**Search of crystals of space group P6_3/mmc that contain oxygen for a set value of Debye temperature**

Calculations with PBEsol in VASP 6.6.1 are used to find, among 13 crystals of space group P6_3/mmc that contain oxygen, one whose Debye temperature is 212.9 K within 10.0 K. Candidates are taken one at a time.

Earlier calculations provide the volume per atom of every candidate, as listed in the following table.

```
candidate	volume per atom (Å³)
KTaO2	12.413
GaCuO2	10.941
Zn4Ga2O7	11.234
GaInO3	11.575
LaLuO3	15.834
KO	17.674
KNbO2	12.431
K3Mo2ClO7	18.155
Cs3AgO	38.550
NaTaO2	10.825
CuScO2	12.607
K3Mo2IO7	19.434
RbO	20.515
```

Among crystals of space group P6_3/mmc that contain oxygen, a larger volume per atom has mostly gone with a lower Debye temperature in earlier results, and the choice of candidates is guided by this.

The search starts with NaTaO2, which gives 528.5 K.

This is too high, so the next candidate has a larger volume per atom: RbO, with 20.515 Å³. It gives 208.0 K.

The crystal sought has therefore been found, after two runs.